The 10 candidates are crystals of space group P4mm that contain germanium, and the aim is a density of states near the Fermi level of 0.63 states/eV per atom within 0.02 states/eV per atom. Calculations use LDA in SIESTA 5.4.2, one candidate per run.

Values of mean nearest-neighbour distance from earlier calculations are given for each candidate in the table below.

| candidate | mean nearest-neighbour distance (Å) |
|---|---|
| CoPtSiGe | 2.3538 |
| TiTaV2Ge2 | 2.5442 |
| GeSnCl2O2 | 2.3808 |
| GeSnBr2O2 | 2.4312 |
| CoPdSiGe | 2.3608 |
| CoRuSiGe | 2.3526 |
| TiWSi2Ge2 | 2.6452 |
| TaWSi2Ge2 | 2.6505 |
| HfTaV2Ge2 | 2.5734 |
| WMoSi2Ge2 | 2.6145 |

Among crystals of space group P4mm that contain germanium, a larger mean nearest-neighbour distance has mostly gone with a lower density of states near the Fermi level in earlier results. The choice is guided by this. A first calculation, for GeSnBr2O2, gives 0.50 states/eV per atom. The value lies below the target. A smaller mean nearest-neighbour distance is therefore sought, and CoRuSiGe, at 2.3526 Å, gives 0.69 states/eV per atom. A straight line through the last two points meets the target at a mean nearest-neighbour distance of about 2.3774 Å. GeSnCl2O2 is taken as nearest, at 2.3808 Å, and gives 0.44 states/eV per atom. A linear estimate from the last two results places the target near a mean nearest-neighbour distance of 2.3594 Å. The closest remaining candidate, CoPdSiGe at 2.3608 Å, gives 0.56 states/eV per atom. Too low. Next comes CoPtSiGe, whose mean nearest-neighbour distance is smaller (2.3538 Å). Result: 0.64 states/eV per atom. The target of 0.63 states/eV per atom is met by this crystal. The search is complete after five runs.